This memo records a search among 13 crystals of space group P3m1 that contain nitrogen for a Fermi velocity of 2.077 ×10⁵ m/s within 0.100 ×10⁵ m/s, calculating one candidate at a time with PBEsol in GPAW 26.7.0. Each candidate's mean atomic mass is available in advance, as listed:

```
candidate  mean atomic mass (u)
HfWCN                     97.09
MnSnPN                    54.66
CrWN2                     65.96
TiVCN                     31.21
NbWCN                     75.69
HfTiCN                    63.09
HfNbN                     95.13
NbVN                      52.62
TaNbN                     95.95
MnSnBiN                   99.16
ZrNbN2                    53.04
Cu2NCl                    44.14
NbVCN                     42.47
```

Guide for crystals of space group P3m1 that contain nitrogen: a higher mean atomic mass mostly means a higher Fermi velocity, according to earlier results.

Candidate 1: CrWN2. Result: 2.862 ×10⁵ m/s. The result is above the target, so the next candidate has a lower mean atomic mass: NbVN, at 52.62 u. It gives 4.609 ×10⁵ m/s. The result for NbVN moved away from the target, contrary to the rule of thumb. The mean atomic mass is therefore not the only factor. The search continues. To bring the value down, a crystal with a lower mean atomic mass is taken: TiVCN, at 31.21 u. Its result is 2.130 ×10⁵ m/s. This is the crystal sought, and the search ends.